**The biaxial strain in the (001) plane at which AlPS4 (I222) attains a given minimum direct gap**

The biaxial strain in the (001) plane is sought at which AlPS4 (I222) has a minimum direct gap of 2.954 eV, within 0.004 eV, using calculations with r2SCAN+D3(BJ) in GPAW. Runs could be performed at 0, +0.8, +1.6 and +2.4 % and at no other settings.

Starting at 0 %, the result is 3.033 eV. The value from the first run, made at an extreme setting, exceeds the target. With the search thus confined to one side, +0.8 % follows and gives 3.008 eV. By a linear estimate from the last two runs, the target lies at about +2.53 %. The nearest setting, +2.4 %, yields 2.951 eV. The result meets the target of 2.954 eV within the tolerance, so the search stops here.

The table below summarizes every run, arranged in the sequence in which it was performed.

```
strain (%)  minimum direct gap (eV)
0                             3.033
0.8                           3.008
2.4                           2.951
```